**Searching among films with (110) faces that contain phosphorus for a wanted minimum direct gap**

Among 13 films with (110) faces that contain phosphorus, one with a minimum direct gap of 0.79 eV is wanted. Results within 0.06 eV count as a match. The minimum direct gap comes from PBEsol calculations in VASP, done for one candidate after another.

The table below lists the mean nearest-neighbour distance of each candidate. These values come from earlier calculations.

| candidate | crystal structure | film | mean nearest-neighbour distance (Å) |
|---|---|---|---|
| In5Sb3P2(110) | – | 12 Å, P at the surface | 2.68 |
| B3AsP2(110) | – | 10 Å, As at the surface | 1.94 |
| Ga2InP3(110) | Cmc2_1 | 7.7 Å | 2.36 |
| Al5P3N2(110) | – | 10 Å, N at the surface | 2.11 |
| MgSiP2(110) | I-42d | 8.1 Å | 2.28 |
| AlInP2(110) | Pmc2_1 | 10.4 Å | 2.38 |
| Si4PN3O2(110) | – | 9 Å, P at the surface | 1.71 |
| SrCaPBr(110) | – | 9 Å, Ca at the surface | 2.92 |
| ZnSnSbP(110) | – | 9 Å, P at the surface | 2.50 |
| LiZn2AgP2(110) | – | 8 Å, Ag at the surface | 2.42 |
| In2AsP(110) | I-42d | 6.3 Å | 2.56 |
| BP(110) | – | 10 Å, P at the surface | 1.92 |
| Al7As5P2(110) | – | 14 Å, P at the surface | 2.41 |

Among films with (110) faces that contain phosphorus, a larger mean nearest-neighbour distance mostly goes with a smaller minimum direct gap. This is known from earlier results. It helps us choose the next candidate.

I started with SrCaPBr(110). The calculation gives 0.53 eV.

The last result is below the target. So I looked for a smaller mean nearest-neighbour distance. In5Sb3P2(110) has a mean nearest-neighbour distance of 2.68 Å and gives 0.31 eV.

The result for In5Sb3P2(110) is further from the target than before. The rule of thumb predicted the opposite. So the mean nearest-neighbour distance does not explain everything. The search continues from here. Since the value is too low, the search moves to a smaller mean nearest-neighbour distance. The next candidate is Al7As5P2(110), with 2.41 Å. It gives 1.26 eV.

I drew a straight line through the last two results. It meets the target at a mean nearest-neighbour distance of roughly 2.54 Å. In2AsP(110) is nearest to this, with 2.56 Å, and gives 0.82 eV.

This crystal meets the target. No further candidates need to be checked.